We want the mean nearest-neighbour distance of RuO2 (rutile) to come to 1.9598 Å, give or take 0.0010 Å, and we look for the thickness of a film with (110) faces that does this. Each run is a MACE-MPA-0 calculation in MACE 0.3.16. The available settings are 6.3, 9.5, 12.6 and 15.8 Å, and no others can be used for a run.

Our first calculation is at 9.5 Å. It gives 1.9498 Å. Too low. With only one point we do not yet know which way to move, so we run at 12.6 Å and get 1.9547 Å. Right direction, not yet far enough. Going on to 15.8 Å gives 1.9599 Å. This matches the target of 1.9598 Å within the tolerance, so the search stops after three runs.

All the runs above appear in the table below, in the order in which they were performed.

```json
[
  {"thickness (Å)": 9.5, "mean nearest-neighbour distance (Å)": 1.9498},
  {"thickness (Å)": 12.6, "mean nearest-neighbour distance (Å)": 1.9547},
  {"thickness (Å)": 15.8, "mean nearest-neighbour distance (Å)": 1.9599}
]
```